This entry searches for the pressure at which ZrO2 (P2_1/c) has a change in volume per atom of -5.457 %, within 0.400 %. All runs use PET-MAD-S 1.6+D3(BJ) in UPET. Runs are available only at 4, 8, 12 and 16 GPa.

Run 1 at 4 GPa gives -3.116 %. Since the first value was too high and came from an end setting, the search can only move one way. It moves to 12 GPa, which gives -7.965 %. A linear estimate from the last two runs puts the target at about 7.9 GPa. The next run is at 8 GPa, the nearest setting. Result: -5.602 %. This meets the target of -5.457 %. No further runs.

Each run from the text above is listed here in the order it was done.

\begin{tabular}{lr}
\hline
pressure (GPa) & change in volume (\%) \\
\hline
4 & -3.116 \\
12 & -7.965 \\
8 & -5.602 \\
\hline
\end{tabular}